Sought is a crystal among 14 crystals that contain antimony whose volume per atom is 28.413 Å³ (within 0.500 Å³). Candidates are calculated one after the other with MACE-MPA-0, using MACE. The mean atomic mass is already known for each candidate and is listed below.

| candidate | structure | mean atomic mass (u) |
|---|---|---|
| Sc5NiSb3 | P6_3/mcm | 72 |
| CuSbSe2 | Pnma | 86 |
| Al2GaIn4Sb7 | R3m | 103 |
| Pb4Sb2O | I4/mmm | 155 |
| Rb2La2Sb2O | Imm2 | 101 |
| LaYSb2 | R-3m | 118 |
| Ga2In2SbAsP2 | Pmm2 | 78 |
| ScVAl2Sb2 | F222 | 66 |
| NiSnSb | half-Heusler | 100 |
| Ga2In4Sb3P3 | Cm | 88 |
| Al6Sb5As | Cm | 70 |
| ZnCdSn2Sb4 | I-42m | 113 |
| TaZn2SbAs4 | Pmm2 | 92 |
| BaBe2Sb2 | I4/mmm | 80 |

For crystals that contain antimony, earlier results indicate that the volume per atom is mostly larger when the mean atomic mass is higher. This trend was applied when selecting candidates.

1. A first calculation for Ga2In2SbAsP2 yields 26.532 Å³.
2. With the result below the target, Ga2In4Sb3P3 is calculated next, as its mean atomic mass of 88 u is higher. This yields 28.813 Å³.

This crystal matches the target of 28.413 Å³ within the tolerance and is taken as the result of the search.